The task is to find the biaxial strain in the (0001) plane at which the minimum direct gap of GaInP2 (P3m1) reaches 0.57 eV, within 0.02 eV. Calculations with PBEsol in SIESTA answer this. Calculations are available only at -2.4, -1.2, 0, +1.2 and +2.4 %.

Run 1 is at 0 % and gives 0.61 eV.

The target is lower than this. To learn which way to go, a second run is made at +1.2 %. It yields 0.51 eV.

0 % and +1.2 % are neighbouring settings. The target of 0.57 eV lies between their results. Neither result is within the tolerance. The closer one is 0 %, with 0.61 eV. A straight line between the two results reaches the target at about +0.5 %.